For SnSe2 (CdI2 type), we vary the biaxial strain in the (0001) plane and calculate the density with PBE+D3(BJ) in GPAW until it meets 5.925 g/cm³, within 0.007 g/cm³. We can run calculations only at -1, 0, +1 and +2 %.

The first run, at -1 %, gives 6.070 g/cm³. Because stretching a crystal usually lowers its density, a result that is too high points to +1 % as the next setting. That run gives 5.966 g/cm³. From a linear estimate on the last two points, the target lies at about +1.8 %. The run at the nearest setting, +2 %, gives 5.928 g/cm³. That is within the tolerance, which ends the search after three runs.